Finding the biaxial strain in the (001) plane that gives Pd3Pt3Si2Ge (Amm2) a desired in-plane stress

The question here is at which biaxial strain in the (001) plane the in-plane stress of Pd3Pt3Si2Ge (Amm2) reaches 2.14 GPa, within 0.20 GPa. Calculations with rSCAN in VASP are used to answer it. Calculations are available only at the following settings: -2.4, -1.2, +1.2 and +2.4 %.

The search opens with a run at -2.4 %, which gives -3.42 GPa. With the result too low, we can rely on a simple physical fact: more stretching needs more tensile stress. The setting that this suggests next is +1.2 %, and it gives 1.48 GPa. We are closer but not there yet, so the next run goes further, to +2.4 %. It yields 2.00 GPa. With that, the target is met within the tolerance, and the search ends.